We run GPAW with PBEsol at several values of the pressure until the mean nearest-neighbour distance of CoNiPt2Si4 (Pm) lies within 0.001 Å of 2.301 Å. We restrict the calculations to the settings 0, 1.5, 3 and 6 GPa, since the setup admits no others.

Starting at 3 GPa, we find 2.310 Å.

The current value is too high. Since pressure usually brings the atoms closer together, the search moves to 6 GPa, which gives 2.301 Å.

The result meets the target of 2.301 Å within the tolerance, so the search stops here.